The objective was an effective electron mass of 0.62 mₑ, within 0.02 mₑ, from one of 15 crystals that contain phosphorus. Candidates were calculated one after another in VASP with PBEsol. The table below records the band gap of each candidate, as obtained in earlier calculations.

```json
[
  {"candidate": "Li3PO4 (I4/mmm)", "band gap (eV)": 2.538},
  {"candidate": "AlGaInP3 (Pc)", "band gap (eV)": 1.288},
  {"candidate": "Mg2AlInP2O10 (P2_1)", "band gap (eV)": 3.801},
  {"candidate": "Al6GaBP8 (F-43m)", "band gap (eV)": 1.024},
  {"candidate": "Al2GaP2N (Imm2)", "band gap (eV)": 0.767},
  {"candidate": "Al5GaAsPN4 (P3)", "band gap (eV)": 0.550},
  {"candidate": "Ga2In3P5 (Imm2)", "band gap (eV)": 0.855},
  {"candidate": "Ga3InP4 (R3m)", "band gap (eV)": 1.010},
  {"candidate": "Al2GaIn3As4P2 (P1)", "band gap (eV)": 0.663},
  {"candidate": "Al2AsP (F-43m)", "band gap (eV)": 1.292},
  {"candidate": "AlGa7P8 (P-4m2)", "band gap (eV)": 1.402},
  {"candidate": "Al3CuP2Te2 (P-4m2)", "band gap (eV)": 0.521},
  {"candidate": "TiCoP (half-Heusler)", "band gap (eV)": 1.399},
  {"candidate": "Al4In3As4P3 (R3m)", "band gap (eV)": 0.800},
  {"candidate": "Ga5InP6 (R3)", "band gap (eV)": 1.176}
]
```

Earlier results for crystals that contain phosphorus showed that those with a larger band gap mostly had a larger effective electron mass. This trend was used to choose the next candidate. A first calculation for Ga5InP6 returned 0.16 mₑ. With the result too low, the search moved to a larger band gap: Li3PO4 (2.538 eV), which gave 1.05 mₑ. The value was above the target. Al2AsP followed, with a smaller band gap of 1.292 eV, and yielded 0.31 mₑ. A straight-line estimate through the two latest results pointed to a band gap near 1.814 eV. Among the candidates left, AlGa7P8 (1.402 eV) was closest. Its result was 0.32 mₑ. The search ended without a match. Based on the results so far and the rule that guided the search, the wanted crystal was expected to have a band gap between 1.402 eV and 2.538 eV, but none of the untried candidates fell in that range. The closest result was that of AlGa7P8, at 0.32 mₑ.